Strain normal to the plane of MgCdSeS (P3m1) as a function of biaxial strain in the (10-10) plane

This search uses PBE in VASP to find out at which biaxial strain in the (10-10) plane the strain normal to the plane of MgCdSeS (P3m1) comes to 1.3 %, within 0.2 %. For this, the options are -2.4, -1.2, +1.2 and +2.4 %, with nothing outside that list.

The first run, at +2.4 %, gives -2.4 %. So far the result is too low, and a crystal that is stretched in a plane usually gets thinner across it. That points to -1.2 %, and the run there gives 1.2 %. At -1.2 % the result is 1.2 %, which meets the target of 1.3 %. That took two runs.